Calculations with PET-OMat-S in UPET 0.3.1 are used to determine the biaxial strain in the (001) plane at which Al2Ni3 (P4/mmm) has a volume per atom of 11.86 Å³, to within 0.01 Å³. Calculations are available only at the following settings: 0, +0.75, +1.5 and +2.25 %.

A first calculation at 0 % gives a value of 11.76 Å³.

The current value is too low, and the physics offers a clear guide here: stretching a crystal usually gives it more volume. Following this, the search turns to +0.75 %, where the value is 11.81 Å³.

From a linear estimate based on the last two runs, the target should lie near +1.50 %. A run at the nearest available setting, +1.5 %, gives 11.86 Å³.

The value falls within the tolerance, and the search stops here, having used three runs.